The task is to find which of 12 crystals of space group C2/m has an effective electron mass of 1.94 mₑ, within 0.07 mₑ. The effective electron mass is computed with PBE in Quantum ESPRESSO, one candidate at a time. Earlier calculations give the following values of minimum direct gap for the candidates:

| candidate | minimum direct gap (eV) |
|---|---|
| Sc4GaN5 | 1.30 |
| NaBiO2 | 1.64 |
| Sc5Al2N7 | 1.22 |
| NaLi2Bi3S6 | 1.48 |
| Sc5In2N7 | 0.97 |
| Si3CO8 | 3.29 |
| LaScCu2O4 | 2.38 |
| Y6ScInN8 | 0.76 |
| Sc5Ga2N7 | 1.06 |
| K4LiGaF8 | 4.71 |
| TiO2 | 2.95 |
| Sc3AlIn2N6 | 1.87 |

In earlier results for crystals of space group C2/m, candidates with a larger minimum direct gap mostly showed a larger effective electron mass. That trend guides the selection here.

Starting with Y6ScInN8, we obtain 0.27 mₑ. That is below the target, so the next candidate should have a larger minimum direct gap: Si3CO8, whose minimum direct gap is 3.29 eV. It gives 1.94 mₑ. That result is within the tolerance, so this crystal is the one sought.